# A search over the biaxial strain in the (001) plane for a target in-plane stress of YSc4N5 (Immm)

The question is this. At which biaxial strain in the (001) plane does the in-plane stress of YSc4N5 (Immm) reach −3.795 GPa, within 0.700 GPa? Calculations with r2SCAN in VASP will answer it. Runs are possible at -1.6, -0.8, +0.8 and +1.6 %, and at no other setting.

The first setting is −1.6 %. It gives −7.753 GPa.

The current value is too low. We recall that more stretching needs more tensile stress. This points to +0.8 % as the next setting, and the calculation gives 3.597 GPa.

Drawing a straight line through the last two points, we expect the target near −0.76 %. The run at −0.8 %, the nearest setting, gives −3.767 GPa.

This lies within the tolerance of the target, so the search ends.

The table below lists all runs described above, in the order in which they were made.

```
strain (%),in-plane stress (GPa)
-1.6,-7.753
0.8,3.597
-0.8,-3.767
```